# Looking through crystals that contain sulfur for the target minimum direct gap

This search covers 9 crystals that contain sulfur. The aim is a minimum direct gap of 2.105 eV, within 0.100 eV, calculated with r2SCAN+D3(BJ) in GPAW, one crystal after another. The structures come from an earlier relaxation with PBE, a different method from the one used here.

Known beforehand for all candidates, the mean atomic mass is:

| candidate | structure | mean atomic mass (u) |
|---|---|---|
| KAuS5 | Ibam | 56.62 |
| MgCdSeS | P3m1 | 61.94 |
| BaMgS2 | R-3m | 56.44 |
| CuBiSCl2 | Cmcm | 75.10 |
| CaMgS2 | R-3m | 32.13 |
| Zn2CdHgS4 | P3m1 | 71.50 |
| SrMgS2 | R-3m | 44.01 |
| Zn2Hg2SeS3 | Pm | 88.39 |
| Zn2Cd2SeS3 | Pm | 66.34 |

For crystals that contain sulfur, earlier results link a higher mean atomic mass to a smaller minimum direct gap in most cases. That guides which candidate comes next.

CuBiSCl2 goes first, with a minimum direct gap of 0.819 eV. We need a higher value and turn to KAuS5, with a lower mean atomic mass of 56.62 u. It returns 2.037 eV. The result meets the target of 2.105 eV, so this crystal is the answer.